The question is at which biaxial strain in the (10-10) plane the density of Cr2O3 (R-3c) reaches 5.328 g/cm³, within 0.010 g/cm³. This is answered by calculations with PBEsol in VASP. Calculations can be carried out at -2, -1, 0, +1 and +2 % only.

Starting at 0 %, the result is 5.418 g/cm³.

The value so far is too high. Since stretching a crystal usually lowers its density, the next run uses +1 %, which gives 5.371 g/cm³.

A straight line through the last two runs reaches the target at about +1.9 %. The nearest available setting is +2 %, which gives 5.324 g/cm³.

The result is close enough to the target of 5.328 g/cm³, and three runs were needed in total.

The runs are summarized in the following table, in chronological order.

```
strain (%)	density (g/cm³)
0	5.418
1	5.371
2	5.324
```